**Locating a target value of density of states near the Fermi level among crystals that contain silver**

This section describes a search among 8 crystals that contain silver for a density of states near the Fermi level of 0.273 states/eV per atom (tolerance 0.007 states/eV per atom). Candidates were calculated sequentially with PBEsol+D3(BJ) in GPAW. The crystal structures had previously been relaxed with PBEsol.

The candidates and their known mean atomic mass are as follows.

```
candidate   structure  mean atomic mass (u)
InAgSe2        P4/nmm                    95
Al5Cu4Ag           Cm                    50
Cs2AgAuCl6      Fm-3m                    78
InAgSe2          R-3m                    95
ZnAg2Ge         F-43m                    88
InAg7AuBi          Pm                   128
InAg7AuSn          Pm                   119
In4AgAuSn4         C2                   124
```

Previous results for crystals that contain silver show a general tendency for the density of states near the Fermi level to be higher when the mean atomic mass is higher, and candidates were chosen with this in mind. The calculation for In4AgAuSn4, the first candidate, gives 0.433 states/eV per atom. Being above the target, this result points to a lower mean atomic mass. Cs2AgAuCl6, with 78 u, was therefore calculated next and gives 0.227 states/eV per atom. A straight line through the last two results puts the target at a mean atomic mass of about 88 u. Of the remaining candidates, ZnAg2Ge comes closest (88 u), and it gives 0.392 states/eV per atom. After three runs, the search was stopped without a match. On the basis of the results obtained and the rule used to guide the search, the crystal sought should have a mean atomic mass between 78 u and 88 u, but none of the untried candidates falls within this range. The closest value found was that of Cs2AgAuCl6, at 0.227 states/eV per atom.